I looked for the share of Se replaced by S at which the lattice parameter b of GaSe (single layer) hits 6.37 Å (tolerance 0.02 Å), using PBE in VASP 6.6.1. Runs are only available at 0, 25, 50, 75 and 100 %.

At 25 % the result is 6.52 Å. Too high, but one run can't show which way to move. A second run at 75 %: 6.36 Å. Close enough to 6.37 Å, so that ends the search after two runs. Between the runs, exactly 6.37 Å corresponds to about 71.9 % by interpolation.